The aim here is a mean nearest-neighbour distance of 2.349 Å for InN (rock salt), to within 0.003 Å, by adjusting the pressure. Each trial is a calculation with PBE in CP2K. The calculations can only be carried out at a fixed set of settings, namely 0, 3, 6 and 12 GPa.

The first run, at 6 GPa, gives 2.337 Å. With the current result too low, physics offers a clear hint: pressure usually brings the atoms closer together. Following that hint, the search moves to 3 GPa, which gives 2.350 Å. The target of 2.349 Å has now been reached closely enough, and the search finishes after two runs.